On the choice of strain along [100] under uniaxial stress for a specified density in SiGe (Cm)

The target is a density of 3.55 g/cm³ for SiGe (Cm), with a tolerance of 0.01 g/cm³. The strain along [100] under uniaxial stress is varied between runs, each calculated with Tersoff in LAMMPS. At settings other than -3, -1.5, 0, +1.5 and +3 %, no runs could be done.

A first run is made at +3 %. It gives 3.53 g/cm³. The current result is too low, and stretching a crystal usually lowers its density. This fixes the side on which the next setting is chosen. At 0 % the calculation gives 3.57 g/cm³. Drawing a straight line through the two most recent results gives an estimate of about +1.5 %. At the nearest available setting, +1.5 %, the value is 3.55 g/cm³. The deviation from the target is now within the tolerance, and the search is concluded.